Using VASP with rev-vdW-DF2, we search for the pressure at which the band gap of Mo2Te3Se (P3m1) equals 0.410 eV, allowing 0.010 eV. Runs can be performed at 0, 1, 2 and 4 GPa, but not at any intermediate setting.

We start at 0 GPa, which gives 0.562 eV. Starting from an extreme setting, the first result came out too high. This leaves the settings on one side only, and the next run, with 1 GPa, yields 0.480 eV. By a linear estimate the target lies near 1.9 GPa. The nearest setting we can use is 2 GPa, which gives 0.409 eV. This matches the target of 0.410 eV within the tolerance, so the search ends.